The task is to find, among 9 crystals that contain selenium, one whose band gap is 3.35 eV within 0.10 eV. The band gap comes from r2SCAN+D3(BJ) calculations in GPAW 26.7.0, run for one candidate at a time. The crystal structures were relaxed with r2SCAN beforehand, and these calculations use those geometries. The mean atomic mass is already known for every candidate and is listed below.

| candidate | structure | mean atomic mass (u) |
|---|---|---|
| CdHg4Se5 | Imm2 | 131.0 |
| MgBeSe2 | P-4m2 | 47.8 |
| InCuSe2 | P-4m2 | 84.1 |
| BeSe | zinc blende | 44.0 |
| MgSe | wurtzite | 51.6 |
| Zn2Cd4Te5Se | Pmm2 | 108.1 |
| Cu2Se | antifluorite | 68.7 |
| GaInSe3 | P6_3/mmc | 84.3 |
| Zn3SeS2 | P6_3mc | 56.5 |

Earlier results for crystals that contain selenium show that those with a higher mean atomic mass mostly have a smaller band gap. That guides the choice of the next candidate.

For Cu2Se, the first candidate, the result is 0.00 eV. The last result lies below the target. Going to a lower mean atomic mass, the choice is MgBeSe2 with 47.8 u, giving 3.31 eV. That result is within the tolerance of the target, so this is the crystal the search was after.